**ScAlO3 (Cm): strain along [100] under uniaxial stress needed for a chosen minimum direct gap**

Goal: find the strain along [100] under uniaxial stress at which the minimum direct gap of ScAlO3 (Cm) reaches 3.626 eV, within 0.004 eV. Calculations with r2SCAN in the unnamed code answer this. Calculations are available at -2.4, -1.6, -0.8 and 0 % and at no other settings.

The first run, at -1.6 %, gives 3.658 eV.

That is too high, and one run does not show which way to go, so a second run is made at 0 %. It gives 3.607 eV.

Following a straight line through the last two runs, about -0.60 % should hit the target. At -0.8 %, the nearest setting available, the result is 3.628 eV.

Close enough to 3.626 eV, and the search stops here.